# Finding the strain along [001] under uniaxial stress that gives NbCo4W (F-43m) a target volume per atom

Goal: a volume per atom of 12.37 Å³ for NbCo4W (F-43m), within 0.01 Å³, by varying the strain along [001] under uniaxial stress. All runs use MACE-MPA-0 in MACE. Calculations can be run at -3, -1.5, 0, +1.5 and +3 % and at no other settings.

At +1.5 %, the first calculation gives 12.42 Å³. With the value too high, the search moves toward −1.5 % because stretching a crystal usually gives it more volume. That run gives 12.31 Å³.

The linear estimate from the last two runs is about +0.1 %. The next run uses the nearest available setting, 0 %, and gives 12.37 Å³. With this result inside the tolerance, the search for 12.37 Å³ is complete.

All runs from the steps above are collected here in the order of execution.

| strain (%) | volume per atom (Å³) |
|---|---|
| 1.5 | 12.42 |
| −1.5 | 12.31 |
| 0 | 12.37 |